The search covers 8 crystals of space group P-3m1. Target: a mean nearest-neighbour distance of 2.566 Å, within 0.040 Å. Each candidate is calculated in turn, with MACE-MPA-0 in MACE. For every candidate, the mean atomic mass is already known:

```
candidate   mean atomic mass (u)
LuYAl2O6                      41
Co2IrSi6                      53
In3Sb2As                     110
Na2PdC2                       35
Cd2SnTeSe2                   105
Al3Rh2                        57
TiAg2HgO4                     66
SrMg2As2                      57
```

Earlier results for crystals of space group P-3m1 show a trend. Those with a higher mean atomic mass mostly have a larger mean nearest-neighbour distance. This guides the choice.

The first candidate is LuYAl2O6. Its mean nearest-neighbour distance comes out at 1.940 Å.

The result is too low. Next is TiAg2HgO4, with a higher mean atomic mass (66 u). It gives 2.091 Å.

The value lies below the target. A candidate with a higher mean atomic mass is needed. Cd2SnTeSe2, at 105 u, gives 2.951 Å.

The search is complete, with three runs made in total. It did not find the wanted crystal. Its mean atomic mass should be between 66 u and 105 u, judging by the results and the search rule. The untried candidates all lie outside that range. Cd2SnTeSe2's result of 2.951 Å was the closest.